Search over biaxial strain in the (100) plane for a target volume per atom in CrF2 (P2_1/c)

For CrF2 (P2_1/c), runs with r2SCAN+rVV10 in the unnamed code search for the biaxial strain in the (100) plane that brings the volume per atom to 12.843 Å³, within 0.010 Å³. At settings other than -1.2, 0, +1.2 and +2.4 %, no runs can be done.

First run: 0 %, giving 12.787 Å³. So far the result is too low. Because stretching a crystal usually gives it more volume, the search turns to +1.2 %. The run there gives 12.845 Å³.

This falls within the tolerance, so the search for 12.843 Å³ ends with two runs. By interpolation, the setting for exactly 12.843 Å³ is roughly +1.16 %.